The search is for one of 15 crystals that contain germanium with a Young's modulus of 267 GPa, give or take 9 GPa. Each candidate is calculated in turn with PBEsol in VASP 6.6.1. Previous calculations provide a starting point: the formation energy of each candidate, shown here.

```
candidate           formation energy (eV/atom)
Na4SiGeO6 (Cm)                           -2.13
Ti2GeSnO8 (Immm)                         -2.44
Li2CdGe (Heusler)                        -0.27
ZnGeO3 (R-3)                             -1.68
Ge2SeS (P4/mmm)                          -0.24
GeSn (P3m1)                               0.08
SrLi2GeS4 (I-42m)                        -1.28
ZrGe2SnO8 (Cmmm)                         -2.13
GeO2 (I4_1/amd)                          -1.72
Mg3ZnSiGeO8 (P3m1)                       -2.40
LuNi2Ge2 (I4/mmm)                        -0.69
SiGe6O8 (F-43m)                          -1.54
GeSnO4 (I4_1md)                          -1.74
CaRh2Ge2 (I4/mmm)                        -0.83
LiTlGe (P6_3mc)                          -0.06
```

Among crystals that contain germanium, a higher formation energy has mostly gone together with a lower Young's modulus in earlier results. That helps decide which candidate to try.

Our first calculation, for Mg3ZnSiGeO8, gives 122 GPa.

Since the value falls short, we look for a lower formation energy and choose Ti2GeSnO8, with -2.44 eV/atom. Its result is 269 GPa.

This crystal fits the target of 267 GPa, and the search ends here.